HfGe2SnO8 (I-4): band gap controlled by strain along [001] under uniaxial stress

At what strain along [001] under uniaxial stress does HfGe2SnO8 (I-4) have a band gap of 4.003 eV, within 0.007 eV? Calculations with mBJ in VASP 6.6.1 answer this. The crystal structures had been relaxed with PBEsol before these calculations. Calculations are available only at the following settings: -1.6, -0.8, 0, +0.8 and +1.6 %.

A first calculation at 0 % returns 4.044 eV. This is too high. A single run does not show which way to go, so a second run is made at +0.8 %. It gives 4.004 eV. With that, the result lies within the tolerance, and the search stops after two runs.